## Which biaxial strain in the (0001) plane gives NbCr2AlSe6 (R3) the mean nearest-neighbour distance we want

At what biaxial strain in the (0001) plane does the mean nearest-neighbour distance of NbCr2AlSe6 (R3) come to 2.501 Å (within 0.001 Å)? To find out, we ran PBEsol calculations in GPAW. The available settings are -0.75, 0, +0.75 and +1.5 %, and no others can be run.

We start at -0.75 % and get 2.489 Å. We know that stretching a crystal usually moves its atoms apart. With the current value too low, that points toward +0.75 %, which comes out at 2.501 Å. That lands within the tolerance, so we are done after two runs.